## The biaxial strain in the (001) plane at which InP (zinc blende) attains a given lattice thermal conductivity at 300 K

The biaxial strain in the (001) plane is sought at which InP (zinc blende) has a lattice thermal conductivity at 300 K of 65.1 W/(m K), within 0.2 W/(m K), using calculations with PET-OMat-S+D3(BJ) in UPET. No settings other than -1.5, -0.75, 0, +0.75 and +1.5 % were accessible to the calculations.

The first run, at 0 %, gives 66.3 W/(m K). With the value too high and only one run so far, a second run at -1.5 % is needed. It yields 64.0 W/(m K). A straight line through the last two runs reaches the target at about -0.78 %. The nearest available setting, -0.75 %, gives 65.1 W/(m K). With this value inside the tolerance, no further runs are needed.